Finding the isotropic strain at which GaP (zinc blende) reaches the wanted shortest interatomic distance

You want to know what isotropic strain brings the shortest interatomic distance of GaP (zinc blende) to 2.291 Å, give or take 0.004 Å. I find out with LDA in the unnamed code. I can run the calculations at -3, -2, 0 and +0.5 % and at no other settings.

My first run is at 0 %. It gives 2.335 Å.

The value so far is too high. Since stretching the lattice lengthens the bonds, I move to -2 %, which gives 2.288 Å. This lies within the tolerance, so I stop the search.